Calculations in Quantum ESPRESSO 7.5 with PBE+D3(BJ) are used here. They should find the biaxial strain in the (100) plane at which SbSBr (Pnma) reaches a volume per atom of 26.33 Å³, within 0.07 Å³. Each run must use one of the listed settings. These are -1.2, 0, +1.2 and +2.4 %.

Run one is at 0 %. It yields 26.13 Å³.

We know that stretching a crystal usually gives it more volume. The current value is too low. This points to +1.2 % as the next setting. The result is 26.49 Å³.

No setting meets the tolerance. The target of 26.33 Å³ lies between the results for 0 % and +1.2 %, which are neighbours. Neither is close enough. The closest is +1.2 %, with 26.49 Å³. A straight line between the two results reaches the target at about +0.7 %.